Calculations with SIESTA at the vdW-DF-cx level are used to find the pressure at which BiSbSe3 (R3m) has a lattice parameter a of 4.0876 Å ± 0.0080 Å. Calculations are available only at 0, 2, 4 and 8 GPa.

The search starts at 0 GPa, which gives 4.1328 Å.

The current value is too high. Since pressure usually shortens the lattice parameters, the next setting is 4 GPa, which gives 4.0460 Å.

A straight line through the last two runs reaches the target at about 2.1 GPa. The nearest available setting is 2 GPa, which gives 4.0870 Å.

That lies within the tolerance, so no further runs are made.